## Picking out one of the crystals with the wurtzite structure by its minimum direct gap

Using CP2K with PBE, I went through 12 crystals with the wurtzite structure one at a time to find one with a minimum direct gap of 2.686 eV, within 0.300 eV. Here is the mean nearest-neighbour distance for each candidate, taken from earlier calculations.

```
candidate  mean nearest-neighbour distance (Å)
LiBr                                      2.56
SiSn                                      2.63
AgCl                                      2.63
LiF                                       1.90
ZnTe                                      2.68
CuBr                                      2.48
InP                                       2.58
GeC                                       2.00
BAs                                       2.08
AlP                                       2.38
BP                                        1.96
BN                                        1.57
```

Among crystals with the wurtzite structure, a larger mean nearest-neighbour distance has mostly gone with a smaller minimum direct gap in earlier results, so the search uses that as a guide.

BAs goes first and comes out at 2.120 eV. Too low. Going to a smaller mean nearest-neighbour distance, I picked GeC (2.00 Å), which gives 2.888 eV. That is the one. Finished after two runs.